The minimum optical phonon frequency of crystals of space group R-3m and the search for a set value

We have 12 crystals of space group R-3m. We want one whose minimum optical phonon frequency is 158 cm⁻¹, give or take 7 cm⁻¹. The minimum optical phonon frequency comes from r2SCAN+rVV10 calculations in VASP, one crystal after another. The table lists the volume per atom for each candidate. These values come from earlier calculations.

```json
[
  {"candidate": "Sc2Te2Se", "volume per atom (Å³)": 27.6},
  {"candidate": "FeCl2", "volume per atom (Å³)": 20.6},
  {"candidate": "AlS", "volume per atom (Å³)": 21.8},
  {"candidate": "InS", "volume per atom (Å³)": 26.4},
  {"candidate": "NbS2", "volume per atom (Å³)": 19.9},
  {"candidate": "Sb2S3", "volume per atom (Å³)": 24.3},
  {"candidate": "BS", "volume per atom (Å³)": 13.7},
  {"candidate": "NbO2", "volume per atom (Å³)": 11.5},
  {"candidate": "HfIN", "volume per atom (Å³)": 20.6},
  {"candidate": "GaS", "volume per atom (Å³)": 21.6},
  {"candidate": "Bi2Se3", "volume per atom (Å³)": 29.1},
  {"candidate": "Y2Te2S", "volume per atom (Å³)": 30.5}
]
```

For crystals of space group R-3m, a larger volume per atom mostly means a lower minimum optical phonon frequency. We use this to choose the next candidate. The first candidate is Sb2S3. Its minimum optical phonon frequency comes out at 52 cm⁻¹. The result is below the target. Next: a crystal with a smaller volume per atom, namely BS (13.7 Å³). Result: 211 cm⁻¹. Too high. We move to a larger volume per atom and pick NbS2, whose volume per atom is 19.9 Å³. This gives 218 cm⁻¹. This is further from the target, not closer. So volume per atom does not explain everything. The search continues after NbS2. Since the result is too high, we choose a crystal with a larger volume per atom. This is GaS, at 21.6 Å³. Its result is 84 cm⁻¹. Too low. We move to a smaller volume per atom and pick FeCl2, whose volume per atom is 20.6 Å³. This gives 159 cm⁻¹. That matches the target. The search stops here.